Which of 9 crystals that contain tantalum reaches a density of states near the Fermi level of 0.10 states/eV per atom, within 0.02 states/eV per atom? We compute candidates one by one using PBEsol in VASP.

Below, the table gives each candidate with its volume per atom from earlier calculations.

```
candidate  structure  volume per atom (Å³)
MgTaPt2       P4/mmm                  15.6
Ta2AsP         P-6m2                  16.3
TaW2CN2           Cm                  10.3
Ta2B          I4/mcm                  13.4
Ta3W4           C2/m                  16.4
ZrTa2C3       I4/mmm                  11.5
HfTaSiO6        Imm2                   9.6
Ta3V3GaGe         R3                  15.0
Ta2GeC         P-4m2                  18.5
```

The choice follows a trend from earlier results: in crystals that contain tantalum, the volume per atom and density of states near the Fermi level mostly rise together, so a larger volume per atom points to a higher density of states near the Fermi level.

Starting candidate Ta3V3GaGe. Result: 1.50 states/eV per atom.

The result lies above the target. Next is HfTaSiO6, whose volume per atom is smaller (9.6 Å³), and it yields 0.11 states/eV per atom.

That settles it. This crystal is the one sought, found after two runs.